The question here is which of 14 crystals that contain nickel has a density of states near the Fermi level of 0.798 states/eV per atom, within 0.040 states/eV per atom. We calculate the density of states near the Fermi level one candidate at a time, with WC in SIESTA. The geometries going into these calculations come from a prior relaxation with PBEsol. We already have the mean atomic mass of all candidates. Here it is:

| candidate | mean atomic mass (u) |
|---|---|
| Fe2Co3Ni3 (Pmmm) | 58 |
| Al5CoNi2Pt2 (C2/m) | 70 |
| Al3Ni2Ag3 (P4mm) | 65 |
| Al4Ni3Pt (P4/mmm) | 60 |
| Co2Ni2Pt3Ru (P4mm) | 115 |
| Sr2CoNiO6 (P4/mmm) | 39 |
| Al3Ni (I4/mmm) | 35 |
| NiCu2Ru (P4/mmm) | 72 |
| CoNiSi4 (P4/mmm) | 38 |
| Ni3Pt (Cu3Au type) | 93 |
| Ni4SiGe (P-6m2) | 56 |
| Fe2NiPt (Pmmm) | 91 |
| Co2NiSi6 (I4/mmm) | 38 |
| NiGe (Pnma) | 66 |

Earlier results for crystals that contain nickel show that those with a higher mean atomic mass mostly have a higher density of states near the Fermi level. This guides which candidate to try next. The first candidate is Al3Ni, and its density of states near the Fermi level comes out at 0.497 states/eV per atom. We need to go up, so we try Fe2Co3Ni3, whose mean atomic mass of 58 u is higher. The calculation gives 0.805 states/eV per atom. This is the crystal we were looking for, and the search ends here.